Tuning the density of Nb8CN7 (C2/m) through the strain along [100] under uniaxial stress

The aim of this part of the work was to locate the strain along [100] under uniaxial stress for which the density of Nb8CN7 (C2/m) equals 8.494 g/cm³ within a tolerance of 0.004 g/cm³. The calculations were carried out with PBEsol in VASP 6.6.1. Since runs are possible only at -1, -0.5, 0, +0.5 and +1 %, the answer is restricted to these values.

An initial calculation at 0 % yields 8.455 g/cm³. It is known that stretching a crystal usually lowers its density. As the current result was too low, this pointed to -0.5 % as the next setting, and the run there gave 8.476 g/cm³. A straight line through the last two results reaches the target at about -0.93 %. The nearest available setting is -1 %, which gives 8.496 g/cm³. The result is thus within the tolerance, and the search concluded after three runs in total.